### Finding the pressure at which Ga2Fe3Co3C (P4mm) reaches the wanted change in volume per atom

My goal was a change in volume per atom of −0.793 % for Ga2Fe3Co3C (P4mm), within 0.100 %, by adjusting the pressure. I did the calculations in UPET at the PET-OMat-S level. Of all the settings, only 1.5, 3, 4.5 and 6 GPa are open to me for runs.

Starting at 4.5 GPa, I got a value of −2.442 %. This was too low. To see which way the value moves, I ran 1.5 GPa as well and got −0.843 %. Close enough to the target, so I stopped here.